### Which strain along [010] under uniaxial stress brings Cu2Au3Pd2Si3 (P2/m) to the set volume per atom

For Cu2Au3Pd2Si3 (P2/m), the strain along [010] under uniaxial stress is varied until the volume per atom is 15.780 Å³ within 0.005 Å³. Each run is a MACE-MPA-0 calculation in MACE. We can run at -1.6, -0.8, 0, +0.8 and +1.6 %, nothing in between.

The first run, at 0 %, gives 15.803 Å³. Next run: −1.6 %, chosen because the value is too high and stretching a crystal usually gives it more volume. It gives 15.753 Å³. By a straight line through the last two points, the target lies at about −0.74 %. The run at −0.8 %, the closest setting available, gives 15.778 Å³. Target reached within the tolerance after three runs, so no further runs are needed.